The question addressed here is which of 13 crystals that contain barium reaches a Young's modulus of 50.92 GPa, allowing a deviation of 8.00 GPa. Candidates were calculated singly with MACE-MPA-0 in MACE. The table below gives, for each candidate, the formation energy obtained in earlier calculations.

| candidate | structure | formation energy (eV/atom) |
|---|---|---|
| Ba3HfTi2O9 | Cmm2 | −3.3268 |
| BaSrAl4Ga4 | C2/m | −0.3809 |
| Ba2Hf3PbO9 | P4/mmm | −3.2523 |
| Ba3SrSb2 | Immm | −0.8577 |
| BaZrSi2 | Amm2 | −0.3792 |
| Ba4Se3O | Pm-3m | −2.0012 |
| BaCa2P2 | Cmc2_1 | −1.0900 |
| PaBa2NdO6 | Fm-3m | −3.4008 |
| BaMg4 | I4/mmm | 0.0121 |
| BaMgC2O6 | R-3m | −2.3289 |
| BaZn3Pb2O6 | C2 | −1.5614 |
| BaHfS2 | R3m | −1.2445 |
| Ba2ScSbO6 | Fm-3m | −2.8241 |

Among crystals that contain barium, a higher formation energy has in earlier results mostly gone together with a lower Young's modulus, and the search makes use of this.

For BaMgC2O6, the first candidate, the calculated Young's modulus is 83.70 GPa. The value lies above the target. BaZn3Pb2O6, whose formation energy is higher at −1.5614 eV/atom, is therefore calculated next and gives 62.26 GPa. Linear estimate from the last two results: a formation energy of about −1.1555 eV/atom. The closest remaining candidate is BaCa2P2, at −1.0900 eV/atom. It gives 51.44 GPa. This is the crystal that was looked for, and the search concludes after three runs.